# Screening films with (100) faces for a target ionisation energy

The target is an ionisation energy of 5.48 eV, within 0.10 eV, among 12 films with (100) faces. The ionisation energy is obtained for one candidate at a time from HSE06@PBE calculations in GPAW 26.7.0. All values refer to crystal structures that had been relaxed with PBE in an earlier step. The band gap of each candidate is known from earlier calculations and is listed below.

```
candidate          crystal structure                    film  band gap (eV)
AlGa2As3(100)                   Imm2                   6.1 Å           0.95
Ga6AsP5(100)                      C2                  11.8 Å           1.74
AlIn4P5(100)                     I-4                  18.5 Å           1.63
SiGeN2O(100)                    P2_1                  19.3 Å           4.30
AlGa4P5(100)                     I-4                  17.4 Å           1.86
Zn3SO2(100)                     Imm2                   6.9 Å           3.25
Ga2InN3(100)                  Cmc2_1                  10.0 Å           2.15
Al10Ga5As9P6(100)                  –  10 Å, P at the surface           1.56
MgBe2Pb2S5(100)                 C2/m                  12.9 Å           1.43
Al4GaAs2P3(100)                 Imm2                   7.9 Å           2.04
HfSnO4(100)                  P-42_1m                   7.3 Å           3.87
Al5As2P3(100)                   Imm2                   7.9 Å           2.06
```

Among films with (100) faces, a larger band gap has mostly gone with a higher ionisation energy in earlier results, and the search makes use of this.

The search begins with Ga6AsP5(100), which gives 5.66 eV.

The result lies above the target. Moving to a smaller band gap, the next candidate is Al10Ga5As9P6(100), at 1.56 eV, and it gives 5.73 eV.

The result for Al10Ga5As9P6(100) does not follow the rule of thumb, as it moved away from the target. The band gap is therefore not all that matters, and the search is continued. Since the value is too high, a candidate with a smaller band gap follows, namely MgBe2Pb2S5(100) with 1.43 eV. The calculation gives 5.84 eV.

Against the rule of thumb, MgBe2Pb2S5(100) lies further from the target than the previous candidate. The band gap alone therefore does not determine the result, and the search proceeds. As the value exceeds the target, the next candidate is chosen with a smaller band gap. This is AlGa2As3(100) (0.95 eV), which yields 5.52 eV.

This crystal is therefore the one sought, and the search ends.